## The thickness of a film with (11-20) faces at which LiGaTe2 (R3m) reaches a given mean nearest-neighbour distance

This part of the data set asks at which thickness of a film with (11-20) faces the mean nearest-neighbour distance of LiGaTe2 (R3m) reaches 2.6037 Å, within 0.0010 Å. The answer comes from calculations with PBE in the unnamed code. The data set contains runs for 6.6, 11, 15.4 and 19.8 Å, and for no other settings.

Starting at 19.8 Å, the calculation gives 2.6074 Å. The search started at one end of the available settings. That first value is too high, so the remaining candidates all lie on one side, and 15.4 Å comes next. Its result is 2.6035 Å. This meets the target of 2.6037 Å within the tolerance. The search took two runs in total.